**Tuning the mean nearest-neighbour distance of ZrPtSe2S2 (single layer) by biaxial strain in its plane**

Calculations with PBE in VASP are used to find the biaxial strain in its plane at which the mean nearest-neighbour distance of ZrPtSe2S2 (single layer) comes to 2.478 Å, to within 0.001 Å. Calculations are available only at 0, +0.8, +1.6 and +3.2 %.

At +1.6 %, the starting point, the calculation gives 2.484 Å. The value obtained so far is too high. Since stretching a crystal usually moves its atoms apart, the next setting is 0 %, which gives 2.478 Å. With this result inside the tolerance, the search is complete after two runs.